### Finding the strain along [001] under uniaxial stress that gives BaCaCl2F2 (P4mm) its target transverse strain

We want the strain along [001] under uniaxial stress at which the transverse strain of BaCaCl2F2 (P4mm) comes to -0.62 %, give or take 0.06 %. Calculations with LDA in VASP should tell us. For this study, runs are limited to -1.6, -0.8, +0.8 and +1.6 %, with nothing in between.

At -1.6 %, the first result is 0.62 %. So far the result is too high. We know that a crystal that is stretched in one direction usually shrinks across it, so that points to +0.8 % as the next setting. It gives -0.30 %.

A straight line through the last two runs reaches the target at about +1.63 %. The nearest available setting is +1.6 %, which gives -0.58 %. The search ends here, since this is within the tolerance. Total: three runs.